Search among gallium-doped crystals for a target maximum gap near the Fermi level

Goal: find among 12 gallium-doped crystals a crystal whose maximum gap near the Fermi level is 6.02 eV, within 0.20 eV. Each candidate was calculated separately with r2SCAN in VASP 6.6.1. The table below lists the change in volume per atom of each candidate, taken from earlier calculations.

```
candidate  crystal structure                      defect  change in volume (%)
Li2GePbS4              I-42m  Ga-doped, cell of 32 atoms                  0.20
Ba2HfTiO6              Fm-3m  Ga-doped, cell of 40 atoms                 -1.08
Na2MgC2O6                R-3  Ga-doped, cell of 44 atoms                  3.88
Mg2SnSe3                Immm  Ga-doped, cell of 30 atoms                 -2.15
Rb2PbCl6               Fm-3m  Ga-doped, cell of 36 atoms                 -2.40
SiN2                    Pa-3  Ga-doped, cell of 24 atoms                  2.93
ScAlO3                   R3c  Ga-doped, cell of 40 atoms                  1.28
Cs2SiF6                Fm-3m  Ga-doped, cell of 36 atoms                  1.05
In4AsP3                  R3m  Ga-doped, cell of 32 atoms                 -1.41
InF3                    R-3c  Ga-doped, cell of 32 atoms                 -3.42
SiO2                P4_2/mnm  Ga-doped, cell of 24 atoms                  3.59
AlAgS2                 I-42d  Ga-doped, cell of 32 atoms                  0.19
```

For gallium-doped crystals, earlier results indicated that the maximum gap near the Fermi level is mostly larger where the change in volume per atom is larger. The choice was guided by this.

First calculated was Ga-doped ScAlO3, with a maximum gap near the Fermi level of 5.25 eV. The value was below the target. We moved to a larger change in volume per atom and took Ga-doped SiO2 (3.59 %), which gave 6.07 eV. So this was the crystal in question, found after two runs.